For Si3Ge (R3m) we seek the biaxial strain in the (0001) plane that brings its volume per atom to 20.4 Å³, allowing a tolerance of 0.1 Å³. The calculations are run with PBEsol in GPAW. We are restricted to the settings -2, -1, 0, +1 and +2 %, since runs are possible at these and at no others.

The first run, at 0 %, gives 20.8 Å³.

Our value is too high at this stage. Since stretching a crystal usually gives it more volume, the next setting to try is -2 %, and it gives 20.1 Å³.

From a linear estimate, about -1.1 % should hit the target. The closest available setting is -1 %, and its result is 20.4 Å³.

We are within the tolerance, so the search is complete.